The aim was to find the strain along [001] under uniaxial stress at which the basal-plane product of resistivity and mean free path of Al2Cu (I4/mcm) reached 8.241 ×10⁻¹⁶ Ω m², within 0.030 ×10⁻¹⁶ Ω m². Each run was a PBEsol calculation in the unnamed plane-wave code. Runs were possible only at -1.2, 0, +1.2 and +2.4 %.

At −1.2 %, the first result was 8.565 ×10⁻¹⁶ Ω m². Starting from an extreme setting gave a value that was too high. With every remaining setting on one side, +1.2 % was tried next, and the result was 8.117 ×10⁻¹⁶ Ω m². The straight line through the two latest points met the target at about +0.5 %. At 0 %, the nearest available setting, the result was 8.221 ×10⁻¹⁶ Ω m². Since this lay within the tolerance, the search was complete.